On the biaxial strain in the (110) plane required for a given median optical transition energy of CdGeP2 (I-42d)

Calculations with HLE17, performed in VASP, are used to determine the biaxial strain in the (110) plane at which CdGeP2 (I-42d) attains a median optical transition energy of 4.178 eV, to within 0.010 eV. These calculations start from structures that had already been relaxed with HSE06. The set of settings at which calculations were possible is limited to 0, +0.8, +1.6 and +2.4 %.

Calculated at +2.4 %, the value is 4.004 eV.

A value that is too low at an extreme setting leaves only one direction open. Accordingly, +1.6 % was examined next, and it gave 4.101 eV.

A straight line through the last two results reaches the target at about +0.96 %. The nearest available setting is +0.8 %, which gives 4.183 eV.

This lies within the tolerance around the target of 4.178 eV, and the search ends after three runs.